At what pressure does AgW3 (P2/m) reach a lattice parameter c of 5.3400 Å, within 0.0030 Å? Calculations with EAM in LAMMPS can answer that, as follows. Only the following settings can be run: 0, 2.5, 5 and 7.5 GPa.

Starting at 0 GPa, the calculation gives 5.3586 Å.

The value so far is too high. Since pressure usually shortens the lattice parameters, the next setting to try is 2.5 GPa, which gives 5.3418 Å.

That is within tolerance of the target, so the search stops here.